### A crystal of specified formation energy from crystals that contain lanthanum

Which of 12 crystals that contain lanthanum has a formation energy of -1.9654 eV/atom, within 0.0900 eV/atom? The formation energy is calculated with PBE in CP2K 2026.2, one candidate at a time.

Earlier calculations give the following values of volume per atom for the candidates:

```
candidate          structure  volume per atom (Å³)
La2PtSnO6                R-3                  14.4
LaSc2S3                 Immm                  20.4
LaCuSi              P6_3/mmc                  21.8
La2AlPtSi2              Imm2                  22.9
La2MgO4               I4/mmm                  14.0
NaLaTi2Se6            P4/mmm                  25.1
KLaZr2O6               I-42m                  14.1
RbLaZr2S6             P4/mmm                  25.0
LaN                rock salt                  18.9
LaS                rock salt                  25.6
LaTiAlSnO6             F-43m                  11.7
LaTlO3      cubic perovskite                  16.3
```

Among crystals that contain lanthanum, those with a larger volume per atom have mostly had a higher formation energy in earlier results, and the choice of candidates follows this. First candidate: NaLaTi2Se6, giving -1.1516 eV/atom. The result is too high, so LaSc2S3 follows, with a smaller volume per atom of 20.4 Å³. It yields -1.9479 eV/atom. After two runs, LaSc2S3 meets the target with -1.9479 eV/atom.